So here's the problem: of 11 crystals that contain vanadium, which one has a formation energy of −2.5420 eV/atom, to within 0.1000 eV/atom? We'll compute the formation energy one candidate at a time, with PBEsol in VASP 6.6.1. We start with the mean atomic mass, which is known for all of them.

| candidate | mean atomic mass (u) |
|---|---|
| TaVPC (P-6m2) | 69 |
| V4In2BO (P-3m1) | 58 |
| HfV3CN3 (P4mm) | 48 |
| TaNb3V2C6 (C2/m) | 53 |
| VW4C5 (P-6m2) | 85 |
| Li4YVO6 (C2) | 22 |
| V2AgSb3 (P-4m2) | 96 |
| VMo2N (P6_3/mmc) | 64 |
| HfV3Si4Ge4 (C222) | 61 |
| NbVMn2O6 (R3) | 35 |
| TiV2MoO8 (P-1) | 31 |

The choice is guided by earlier results for crystals that contain vanadium, in which a higher mean atomic mass mostly came with a higher formation energy.

1. We start with VW4C5, and its formation energy comes out at −0.2194 eV/atom.
2. The result is above the target, so we pick a crystal with a lower mean atomic mass, namely TiV2MoO8 at 31 u, and get −2.4929 eV/atom.

That meets the target of −2.5420 eV/atom within the tolerance, so this crystal is the answer. The search took two runs.